**Identifying crystals of space group P6_3mc with a target minimum direct gap**

From a pool of 12 crystals of space group P6_3mc, one candidate at a time is calculated with SCAN in GPAW 26.7.0, with the goal of finding a minimum direct gap of 0.91 eV to within 0.09 eV. Structural relaxation was carried out beforehand at the PBEsol level.

The candidates and their known values of the mean atomic mass are given in the following table.

| candidate | mean atomic mass (u) |
|---|---|
| TaInC2 | 79.9 |
| NbInC2 | 57.9 |
| VInC2 | 47.4 |
| Ga2InN3 | 49.4 |
| SiC | 20.0 |
| NaSnN | 51.9 |
| HfSiC2 | 57.6 |
| NaSnP | 57.6 |
| NaSnAs | 72.2 |
| ZnS | 48.7 |
| SiSn | 73.4 |
| AlGa2N3 | 34.7 |

Previous results for crystals of space group P6_3mc reveal an inverse correlation: those with a higher mean atomic mass mostly exhibit a smaller minimum direct gap. This informs the order of evaluation.

We begin with SiSn, for which the minimum direct gap is 0.58 eV.

With the value too low, a lower mean atomic mass is sought, and NaSnAs (72.2 u) is selected. It returns 0.82 eV.

The result for NaSnAs, 0.82 eV, meets the target, completing the search after two runs.